# Finding the biaxial strain in the (0001) plane that gives Sn4TeS7 (P3m1) a target minimum direct gap

For Sn4TeS7 (P3m1) we ask which biaxial strain in the (0001) plane gives a minimum direct gap of 1.209 eV within 0.010 eV. The answer comes from a series of r2SCAN+D3(BJ) calculations carried out in the unnamed code. Keep in mind that runs are possible only at -1.5, 0, +1.5 and +3 %.

Our first calculation is at 0 %. It gives 1.133 eV. Since the result is too low and one run gives no direction, we add a run at -1.5 %. It gives 1.033 eV.

A linear estimate from the last two runs puts the target near +1.1 %. We run at +1.5 %, the closest available setting, and get 1.214 eV. That is within the tolerance, and the search ends here.